### Search over biaxial strain in the (001) plane for a target band gap in Al2SbAs (P-4m2)

We asked at which biaxial strain in the (001) plane the band gap of Al2SbAs (P-4m2) reaches 0.513 eV, to within 0.020 eV, and answered this with PBEsol calculations in GPAW. Only the settings 0, +1, +2 and +3 % are accessible in these calculations.

At 0 %, the first calculation yields 0.654 eV. Because the first run was made at an extreme setting and its value came out too high, the search can move in one direction only. With +1 %, the result is 0.650 eV. This moved toward the target but fell short of it. Going further, to +2 %, gives 0.570 eV. Fitting a straight line to the last two points gives an estimate of about +2.7 %. The next run is at the nearest available setting, +3 %, and gives 0.474 eV. The target of 0.513 eV lies between the results for the neighbouring settings +2 % and +3 %, but neither result is within the tolerance. The closest is +3 %, with 0.474 eV. A straight line between the two results reaches the target at about +2.6 %.

To make the procedure easier to follow, the runs described above are listed here in the order they were made.

```
strain (%)	band gap (eV)
0	0.654
1	0.650
2	0.570
3	0.474
```